Searching among crystals that contain holmium for a chosen maximum atomic spin moment

The aim is to find which of 10 crystals that contain holmium has a maximum atomic spin moment of 3.627 μB, within 0.010 μB. The maximum atomic spin moment is calculated with PBEsol in the unnamed code, one candidate at a time.

The volume per atom of each candidate is already known from earlier calculations and is listed in the table below.

| candidate | volume per atom (Å³) |
|---|---|
| HoOs2Pb2 (I4/mmm) | 22.401 |
| HoRu2Ge2 (I4/mmm) | 17.389 |
| HoRu2Sn2 (I4/mmm) | 21.109 |
| Ho3YN4 (Pm-3m) | 13.990 |
| HoOs2Sn2 (I4/mmm) | 21.105 |
| HoN (rock salt) | 13.891 |
| HoIr2Sn2 (I4/mmm) | 20.915 |
| Ho3ScN4 (Pm-3m) | 13.208 |
| HoY3N4 (Pm-3m) | 14.199 |
| HoFe2Sn2 (I4/mmm) | 19.675 |

Among crystals that contain holmium, a larger volume per atom has mostly gone together with a smaller maximum atomic spin moment in earlier results, and the search uses this as a guide.

1. The first candidate is HoFe2Sn2, and its maximum atomic spin moment comes out as 3.607 μB.
2. The value is below the target. The next candidate therefore has a smaller volume per atom: HoRu2Ge2, at 17.389 Å³, gives 3.633 μB.

Its result matches the target of 3.627 μB within the tolerance, so the search stops after two runs with this crystal.